Setting the lattice parameter c of Nb2N (P-31m) by adjusting the share of Nb replaced by Ta

The task is to find the share of Nb replaced by Ta that brings the lattice parameter c of Nb2N (P-31m) to 4.917 Å within 0.001 Å. I use PET-OMAD-S in UPET for each run. For the calculations, I am limited to 0, 33.3, 66.7, 83.3 and 100 %.

I start at 66.7 %, which gives 4.920 Å. The value is above the target. To learn which direction lowers it, I run a second point at 0 % and get 4.949 Å. The direction was wrong, so my next run is at 100 %, on the opposite side, giving 4.913 Å. The straight line through the last two runs crosses the target at about 89 %. I therefore calculate at 83.3 %, the nearest setting, which yields 4.917 Å. This is within the tolerance, so the search ends here after four runs.